Using PBEsol in Quantum ESPRESSO, we look for the pressure at which SrF2 (fluorite) has a change in volume per atom of -14.7 %, give or take 0.6 %. The available settings are 5, 10, 15 and 20 GPa. Calculations at any other setting cannot be requested.

Our first setting is 15 GPa. The result is -13.5 %. Since the result is too high and a single point says nothing about the direction, we add a run at 5 GPa, which gives -5.8 %. Moving that way made things worse, so the next run is at 20 GPa, on the opposite side. It yields -16.4 %. No available setting meets the tolerance. The neighbouring settings 15 GPa and 20 GPa bracket the target of -14.7 %, yet both miss it. Of these, 15 GPa comes closest with -13.5 %. Interpolating linearly between their results puts the target at about 17.1 GPa.